# Finding a crystal with a set minimum direct gap among crystals of space group Imm2

To find the crystal among 15 crystals of space group Imm2 whose minimum direct gap is 2.477 eV, within 0.080 eV, the candidates were calculated one by one with VASP 6.6.1 at the PBEsol level.

For each of the candidates, the mean nearest-neighbour distance had already been calculated previously, and the values are listed below.

```
candidate,mean nearest-neighbour distance (Å)
YAlInN3,2.174
Sc2Al2GaN5,1.945
MgZn2S3,2.340
ZnCd4Te3Se2,2.678
Sc2Al2GaAs5,2.491
Si2Ge,2.367
CaGe6N8,1.865
YAl3InN5,2.084
Mg2CdSnO4,2.042
Zn2PbTe2Se,2.634
Li2SnTe3,2.706
Sc2Al2GaP5,2.401
Si3Ge,2.362
Hf3Ge3N8,1.964
Al2GaIn2As5,2.490
```

Earlier results for crystals of space group Imm2 show that those with a larger mean nearest-neighbour distance mostly have a smaller minimum direct gap, and this trend was used to guide the choice of candidates.

1. The first candidate is Si3Ge, whose minimum direct gap comes out as 0.519 eV.
2. As this is too low, a crystal with a smaller mean nearest-neighbour distance was needed, so CaGe6N8 (mean nearest-neighbour distance of 1.865 Å) came next and gave 3.164 eV.
3. A linear estimate from the last two results places the target near a mean nearest-neighbour distance of 1.994 Å. Among the candidates left, Hf3Ge3N8 is closest at 1.964 Å, and its result is 1.073 eV.
4. Drawing a straight line through the last two results, the target would be reached at a mean nearest-neighbour distance of about 1.898 Å, so the nearest remaining candidate, Sc2Al2GaN5 (1.945 Å), was calculated next and gives 2.475 eV.

This value is sufficiently close to the target, so this crystal is the one the search was aiming for.